### A search over the biaxial strain in the (0001) plane for a given volume per atom of ScInN2 (R-3m)

We wanted to find the biaxial strain in the (0001) plane at which the volume per atom of ScInN2 (R-3m) came to 11.41 Å³, within 0.03 Å³, and answered this with PBEsol calculations in Quantum ESPRESSO. Calculations were limited to the settings -3.6, -2.4, -1.2 and 0 %.

We began at -3.6 % and obtained 11.21 Å³. At this stage the value was too low. It is known that stretching a crystal usually gives it more volume. The search therefore continued with -1.2 %, and the result was 11.61 Å³. Drawing a straight line through the last two results, we estimated the target at about -2.4 %. We ran at -2.4 %, the nearest available setting, and obtained 11.41 Å³. With the result inside the tolerance around the target of 11.41 Å³, the search finished after three runs.